This search covers 12 crystals of space group P3m1 that contain sulfur. The target is a formation energy of -0.6382 eV/atom, within 0.0200 eV/atom. MACE-MPA-0+D3(BJ) calculations in MACE are run for one candidate at a time.

For each candidate, the volume per atom is already available from earlier calculations. These values are collected in the following table.

| candidate | volume per atom (Å³) |
|---|---|
| Sn4TeS7 | 23.567 |
| Zr2TiSe3S3 | 22.067 |
| Al6In2Te2Se3S3 | 26.425 |
| TiSnSeS3 | 21.615 |
| Ga4Se3S | 24.203 |
| Ga2SeS | 23.384 |
| AlGaSeS | 23.308 |
| WMo3TeS7 | 18.441 |
| Cd4Pb2SeS5 | 29.004 |
| TiPtS4 | 19.104 |
| In4Se3S | 29.477 |
| SnSeS | 23.993 |

The choice of candidates follows a trend seen in earlier results for crystals of space group P3m1 that contain sulfur. In these, a larger volume per atom usually comes with a higher formation energy.

The calculation for Cd4Pb2SeS5 comes first. It yields -0.5469 eV/atom.

The target is lower than this result. A candidate with a smaller volume per atom is therefore chosen. Al6In2Te2Se3S3, at 26.425 Å³, gives -0.5449 eV/atom.

The result for Al6In2Te2Se3S3 moved away from the target, against the rule of thumb. So volume per atom is not all that counts. To bring the value down toward the target, we move to a smaller volume per atom with Ga4Se3S, whose volume per atom is 24.203 Å³. Its result is -0.6265 eV/atom.

This crystal fulfils the target of -0.6382 eV/atom. The search is complete.